## Selection of a crystal from crystals of space group Cc by its band gap

The aim is to find which of 11 crystals of space group Cc has a band gap of 2.795 eV within 0.100 eV. Calculations with PBE in GPAW treat the candidates one after the other. All calculations use structures that we first relax with PBEsol.

The table below lists the mean atomic mass, which we know in advance for all candidates.

| candidate | mean atomic mass (u) |
|---|---|
| Ga3AlN4 | 36.52 |
| Ga3Sb2As | 87.94 |
| AlGa2As3 | 65.20 |
| Al2S3 | 30.03 |
| AlGa2P3 | 43.23 |
| AlGa2N3 | 34.74 |
| Si2CSO | 23.25 |
| Ga3P2N | 47.52 |
| Li2MnO2F | 19.97 |
| Li2CS2O | 17.67 |
| AlGaInN3 | 42.26 |

The choice of candidates follows a trend seen in earlier results for crystals of space group Cc. In these, a higher mean atomic mass usually comes with a smaller band gap.

The search begins with Ga3AlN4, which yields 2.562 eV. A lower mean atomic mass should raise the result, so we calculate Al2S3, with 30.03 u, and find 2.874 eV. The search ends with Al2S3, whose value of 2.874 eV matches 2.795 eV within the tolerance.